At which biaxial strain in the (0001) plane does the volume per atom of GaAlSb2 (R3m) reach 28.486 Å³, within 0.060 Å³? Calculations with LDA in CP2K answer this. Each candidate setting must come from this list: -1, 0, +1 and +2 %.

Starting at 0 %, we get 28.093 Å³. The value so far is too low. Since stretching a crystal usually gives it more volume, the next run moves to +1 %, which gives 28.516 Å³. The value falls inside the tolerance around the target, which ends the search after two runs. Interpolating between the runs, exactly 28.486 Å³ would fall at about +0.93 %.